Searching crystals that contain oxygen for a given shear modulus

The question is which of these 14 crystals that contain oxygen has a shear modulus of 74 GPa, within 3 GPa. The shear modulus is calculated with r2SCAN in the unnamed code, one candidate at a time. Earlier calculations already provide the formation energy of all candidates:

```
candidate          structure  formation energy (eV/atom)
Ba2SrHf3O9            P4/mmm                       −3.64
AlGaIn2O6                 R3                       −2.22
ScGaO3                   R3c                       −2.92
Zn2SeO                 P-4m2                       −1.11
HfSi2SnO8              I-4m2                       −2.88
AlGaO3      cubic perovskite                       −1.69
BaCa3Sb2O               I4mm                       −1.87
CaCuO2                P4/mmm                       −1.99
Ga2CdO4                  I-4                       −1.79
NaNbO3      cubic perovskite                       −2.71
Lu3AlO6                  R-3                       −3.71
ScAl2GaO6                 R3                       −3.10
K3Ta2NbO9             P4/mmm                       −2.87
Sr2HfPbO6              Fm-3m                       −2.72
```

Among crystals that contain oxygen, a higher formation energy has mostly gone with a lower shear modulus in earlier results, so the next candidate is chosen accordingly.

Starting with ScGaO3, the calculated shear modulus is 83 GPa.

The result is above the target, so I moved to a crystal with a higher formation energy, namely NaNbO3 at −2.71 eV/atom. It gives 112 GPa.

This run on NaNbO3 did not follow the expected trend, so the formation energy is not the only thing that counts. The search continues. To bring the value down, the next candidate has a higher formation energy: BaCa3Sb2O (−1.87 eV/atom). The result is 26 GPa.

A linear estimate from the last two points places the target near a formation energy of −2.34 eV/atom. The nearest candidate left is AlGaIn2O6 (−2.22 eV/atom), which gives 93 GPa.

Linearly, the last two results point to a formation energy near −2.12 eV/atom. The next candidate is CaCuO2, whose formation energy of −1.99 eV/atom is nearest, and it gives 74 GPa.

That result is within the tolerance of the target, so this is the crystal the search was after.